Screening ionisation energies of films with (010) faces

This entry looks for an ionisation energy of 6.298 eV, to within 0.100 eV, among 15 films with (010) faces, calculating one candidate at a time with LAK in VASP 6.6.1. Structures were relaxed beforehand with PBE.

Earlier calculations already give the band gap of every candidate, listed below.

<table>
<tr><th>candidate</th><th>crystal structure</th><th>film</th><th>band gap (eV)</th></tr>
<tr><td>Ge2Sn2Te3Se(010)</td><td>Cm</td><td>10.8 Å</td><td>0.761</td></tr>
<tr><td>AlGaIn2As4(010)</td><td>Cm</td><td>4.2 Å</td><td>2.081</td></tr>
<tr><td>CaMgF4(010)</td><td>Cmmm</td><td>14.3 Å</td><td>6.242</td></tr>
<tr><td>ZrHfO4(010)</td><td>P2_1/m</td><td>3.6 Å</td><td>4.248</td></tr>
<tr><td>YScInN3(010)</td><td>–</td><td>7 Å, Y at the surface</td><td>1.732</td></tr>
<tr><td>Ta2O5(010)</td><td>Cmmm</td><td>13.1 Å</td><td>1.519</td></tr>
<tr><td>Al2InSbP2(010)</td><td>–</td><td>12 Å, Sb at the surface</td><td>0.722</td></tr>
<tr><td>MgSn2O3(010)</td><td>P2_1/m</td><td>4.0 Å</td><td>2.826</td></tr>
<tr><td>Al3As2P(010)</td><td>Imm2</td><td>18.0 Å</td><td>1.633</td></tr>
<tr><td>TaTlS3(010)</td><td>Pnma</td><td>7.1 Å</td><td>2.489</td></tr>
<tr><td>ZrTiO4(010)</td><td>P2_12_12</td><td>10.3 Å</td><td>3.333</td></tr>
<tr><td>K2TaAgS4(010)</td><td>Fddd</td><td>10.1 Å</td><td>2.076</td></tr>
<tr><td>MgV2O6(010)</td><td>C2/m</td><td>6.9 Å</td><td>3.222</td></tr>
<tr><td>AlGaInP3(010)</td><td>Cm</td><td>4.0 Å</td><td>2.476</td></tr>
<tr><td>CaMgC4(010)</td><td>Cm</td><td>7.4 Å</td><td>3.341</td></tr>
</table>

Earlier results for films with (010) faces show that those with a larger band gap mostly have a higher ionisation energy. This guides the choice among the candidates.

The search starts with AlGaInP3(010), whose ionisation energy comes out at 6.017 eV.

The result lies below the target, so the search moves to a larger band gap. MgSn2O3(010), at 2.826 eV, gives 5.082 eV.

The result for MgSn2O3(010) moved away from the target, against the rule of thumb, so band gap is not all that counts. The search goes on. With the value too low, ZrHfO4(010) comes next for its larger band gap of 4.248 eV, and it gives 6.589 eV.

The two most recent results, joined by a straight line, point to a band gap of roughly 3.973 eV. CaMgC4(010), with 3.341 eV, is the nearest remaining candidate, and its calculation gave 6.316 eV.

This is the crystal we were looking for, so the search stops here.